# Which of the crystals that contain indium has the wanted Young's modulus

Among 16 crystals that contain indium, which one reaches a Young's modulus of 49.1 GPa, to within 8.0 GPa? Candidates are calculated one by one with SevenNet-0+D3(BJ) in SevenNet. Below, the candidates are listed with their volume per atom, taken from earlier calculations.

```json
[
  {"candidate": "AlInCu2O4 (P2/m)", "volume per atom (Å³)": 11.938},
  {"candidate": "In4Se3S3 (P2/m)", "volume per atom (Å³)": 23.965},
  {"candidate": "TaIn2SbO8 (Cm)", "volume per atom (Å³)": 13.014},
  {"candidate": "ScInN2 (I4_1/amd)", "volume per atom (Å³)": 11.990},
  {"candidate": "InSb3Te4Se2 (R3m)", "volume per atom (Å³)": 29.228},
  {"candidate": "InSbTeSe2 (R3m)", "volume per atom (Å³)": 27.302},
  {"candidate": "ZnIn2Se4 (Ama2)", "volume per atom (Å³)": 26.776},
  {"candidate": "GaIn4P5 (R3m)", "volume per atom (Å³)": 24.412},
  {"candidate": "Lu2InN3 (Immm)", "volume per atom (Å³)": 13.040},
  {"candidate": "In3As2P (I-4m2)", "volume per atom (Å³)": 27.287},
  {"candidate": "AlGaInP3 (Cm)", "volume per atom (Å³)": 21.797},
  {"candidate": "AlGa2InSbAs3 (P3m1)", "volume per atom (Å³)": 25.545},
  {"candidate": "GaInSe2 (R3m)", "volume per atom (Å³)": 27.265},
  {"candidate": "ScGa6InN8 (R-3m)", "volume per atom (Å³)": 10.139},
  {"candidate": "AlIn2PN2 (Cm)", "volume per atom (Å³)": 16.927},
  {"candidate": "InN (wurtzite)", "volume per atom (Å³)": 15.719}
]
```

Among crystals that contain indium, the volume per atom and the Young's modulus have mostly moved in opposite directions in earlier results: where the volume per atom is larger, the Young's modulus is usually lower. The search uses this as a guide. First candidate: AlGaInP3, with a Young's modulus of 79.0 GPa. Since the value is too high, a larger volume per atom is needed. GaIn4P5 has 24.412 Å³ and gives 69.1 GPa. The result is above the target. I turn to a crystal with a larger volume per atom, ZnIn2Se4 (26.776 Å³), which gives 38.4 GPa. A linear estimate from the last two results gives a volume per atom of about 25.952 Å³. The closest remaining candidate is AlGa2InSbAs3 (25.545 Å³). Its result is 49.5 GPa. That matches the target of 49.1 GPa, and the search stops after four runs.